At which share of Ge replaced by Si does the lattice parameter a of Ge (diamond) come to 5.5258 Å, to within 0.0100 Å? We answer this question with SevenNet-0 calculations in SevenNet. Only the settings 0, 12.5, 62.5, 75 and 100 % may be used for runs. Intermediate values are not accessible.

At 62.5 %, the initial run gives 5.5621 Å.
This value is too high. One run alone cannot show which way to go, so we next calculate at 75 %, with the result 5.5284 Å.
The result therefore meets the target within the tolerance. In total, two runs were needed.